The density of states near the Fermi level of W (bcc) as a function of share of W replaced by Ti

Calculations with PBE in Quantum ESPRESSO 7.5 serve to establish the share of W replaced by Ti at which W (bcc) attains a density of states near the Fermi level of 0.72 states/eV per atom, within 0.08 states/eV per atom. The calculations used structures previously relaxed with PBEsol. The available runs are restricted to the settings 0, 25, 50, 75 and 100 %.

The first run, at 100 %, gives 2.17 states/eV per atom. Because the initial run was made at the extreme setting and its value was too high, the search could continue in one direction only. At 50 % the value is 1.43 states/eV per atom.

A linear estimate from the last two runs places the target near 2 %. The closest setting available, 0 %, yields 0.48 states/eV per atom. The results at 0 % and 50 % enclose the target. A run at the intermediate setting 25 % gives 0.75 states/eV per atom. This lies within the tolerance, and the search is complete after four runs.